Candidate search for a given ionisation energy among films with (11-20) faces

Among 10 films with (11-20) faces, one with an ionisation energy of 6.561 eV ± 0.070 eV is sought. Each candidate is calculated in turn, using PBE in VASP. All crystal structures come from a prior relaxation with r2SCAN. For each candidate, the band gap is already available from earlier calculations. Values are listed below.

| candidate | crystal structure | film | band gap (eV) |
|---|---|---|---|
| KClO3(11-20) | R3m | 5.7 Å | 5.5 |
| MgZnO2(11-20) | R-3m | 7.5 Å | 0.7 |
| Al2PN(11-20) | P3m1 | 6.9 Å | 1.6 |
| CaCd2P2(11-20) | P-3m1 | 8.5 Å | 0.7 |
| CdZnS2(11-20) | R3m | 7.9 Å | 2.0 |
| InP(11-20) | wurtzite | 8.3 Å | 1.5 |
| ScAlO3(11-20) | R3c | 7.6 Å | 3.7 |
| CdSe(11-20) | wurtzite | 6.4 Å | 1.8 |
| Si3Ge2Sn(11-20) | P3m1 | 6.0 Å, H-capped | 1.5 |
| GeSnTeSe(11-20) | R3m | 4.2 Å | 0.9 |

Guide for the choice: in earlier results on films with (11-20) faces, those with a larger band gap mostly had a higher ionisation energy.

1. The search begins with Si3Ge2Sn(11-20), which gives 4.719 eV.
2. Below target. KClO3(11-20), whose band gap is larger at 5.5 eV, gives 6.594 eV.

This crystal satisfies the search for 6.561 eV. Total: two runs.